For Zn4SeS3 (P3m1), the aim is a minimum optical phonon frequency of 66.22 cm⁻¹, within 0.40 cm⁻¹, by adjusting the pressure. Each run is calculated with Stillinger-Weber in LAMMPS. Runs could be performed at 0, 1.5, 3 and 4.5 GPa and at no other settings.

A first calculation at 0 GPa gives 59.22 cm⁻¹. The value from the first run, made at an extreme setting, lies below the target. With the search thus confined to one side, 1.5 GPa follows and gives 63.38 cm⁻¹.

By a linear estimate from the last two runs, the target lies at about 2.5 GPa. The nearest setting, 3 GPa, yields 66.04 cm⁻¹. The result meets the target of 66.22 cm⁻¹ within the tolerance, so the search stops here.